To find the share of Ti replaced by Ta that brings the lattice parameter b of TiSi2 (Fddd) to 8.3542 Å, within a tolerance of 0.0100 Å, a sequence of r2SCAN calculations was run with the unnamed code. Calculations are available only at 0, 25, 50, 75 and 100 %, so the answer has to be drawn from these settings.

The opening run is made at 100 % and returns 8.5054 Å. A value that is too high at the very end of the range leaves only the settings on one side to be tried, and the search accordingly moved to 50 %, where the result was 8.2994 Å. Linear estimation from the two most recent results places the target near 63 %. The closest setting on offer is 75 %, where the result is 8.3542 Å. This lies within the tolerance, and the search ended there.